We now use GPAW and PBEsol to find out at what share of B replaced by Al the maximum zone-centre vibration frequency of BN (single layer) comes to 902 cm⁻¹, allowing a tolerance of 20 cm⁻¹. We are limited to a fixed set of settings here, namely 0, 33.3, 66.7 and 100 %, so no other values can be chosen.

The first run, at 33.3 %, gives 1211 cm⁻¹. We are above the target, and we cannot tell from one result which way to go. A run at 66.7 % gives 1152 cm⁻¹. That step was in the right direction but fell short, so we continue to 100 %, which gives 912 cm⁻¹. This is within the tolerance, so the search ends here.